# Among crystals that contain gold, a crystal with a given mean nearest-neighbour distance

Among 11 crystals that contain gold, the aim is to find one with a mean nearest-neighbour distance of 2.468 Å, within 0.030 Å, by calculating the mean nearest-neighbour distance with r2SCAN+D3(BJ) in GPAW for one candidate after another. Each candidate's mean atomic mass is known beforehand and appears in the table below.

| candidate | structure | mean atomic mass (u) |
|---|---|---|
| AuBr | rock salt | 138 |
| Mg2AuAs | Heusler | 80 |
| AuBiF4 | Cmmm | 80 |
| SrAu5 | P6/mmm | 179 |
| AlCd2AuSe4 | I-42m | 96 |
| Ca2AuAs | Heusler | 88 |
| GaAuS2 | P3m1 | 83 |
| AuSbF4 | Cmmm | 66 |
| AuF | I4/mmm | 108 |
| BaAu5 | P6/mmm | 187 |
| CaAuSb | half-Heusler | 120 |

The choice is guided by earlier results for crystals that contain gold: in these, a higher mean atomic mass mostly comes with a larger mean nearest-neighbour distance.

To begin with, AuSbF4 is calculated and yields 2.223 Å. Next, because the value is too low, comes AlCd2AuSe4, whose mean atomic mass of 96 u is higher. Its result is 2.483 Å. Since this is within the tolerance of the target value, this crystal is the one that was looked for, found after two runs.